Determination of the biaxial strain in the (110) plane at which Na2O (antifluorite) attains a specified minimum direct gap

The biaxial strain in the (110) plane at which the minimum direct gap of Na2O (antifluorite) reaches 1.902 eV, within 0.009 eV, is sought. It is determined by calculations with PBE in Elk. The calculations were performed on structures previously relaxed at the PBEsol level. Runs are limited to the following settings: 0, +0.8, +1.6 and +2.4 %.

The first run, at 0 %, gives 2.029 eV.

At the outermost setting used in the first run, the value came out too high, which leaves only the settings on one side. Of these, +1.6 % is taken next and gives 1.908 eV. The target of 1.902 eV is thus reached within the tolerance, and the search ends here.